## Searching crystals that contain zinc for a crystal with a chosen maximum zone-centre phonon frequency without LO shift

This search aims to find which of 13 crystals that contain zinc reaches a maximum zone-centre phonon frequency without LO shift of 247 cm⁻¹, to within 30 cm⁻¹. The calculations use MACE-MPA-0 in MACE 0.3.16, one crystal after another.

For every candidate, the mean nearest-neighbour distance is known from previous calculations, as the following table shows.

```
candidate	structure	mean nearest-neighbour distance (Å)
ZnFe5	Cmmm	2.48
MgZnHg2O4	Pmmm	2.34
Zn2CdCu2O5	R3m	2.01
Zn4Cu	C2/m	2.62
Ca2ZnMoO6	I4/m	2.05
ZnCu2SiO4	P-3m1	1.87
MgZn2Cd2Te5	R3m	2.76
Zn2CdHgS4	Cm	2.41
ZnAgP2HO7	P-1	1.56
ZnCuPb2O4	P4/mmm	2.05
Zn3Ni10Si3	Amm2	2.36
ZnSiN2	R3m	1.79
HfZn2SnO6	P2_1/c	2.05
```

In earlier calculations on crystals that contain zinc, a larger mean nearest-neighbour distance has mostly been accompanied by a lower maximum zone-centre phonon frequency without LO shift, which gives the search a sensible direction.

For Zn2CdCu2O5, the first crystal tried, the result is 484 cm⁻¹. That is too high, so the next candidate should have a larger mean nearest-neighbour distance: Ca2ZnMoO6, with 2.05 Å. It gives 786 cm⁻¹. Against expectation, Ca2ZnMoO6 takes the value away from the target. The mean nearest-neighbour distance alone cannot decide the matter, and the search goes on. Since the value is above the target, the search moves to a crystal with a larger mean nearest-neighbour distance, namely MgZnHg2O4 (2.34 Å), which gives 448 cm⁻¹. A straight line through the last two results puts the target at a mean nearest-neighbour distance of about 2.51 Å. Of the crystals left, ZnFe5 comes closest with 2.48 Å, and it gives 275 cm⁻¹. This is within the tolerance of the target value, so this crystal is the answer.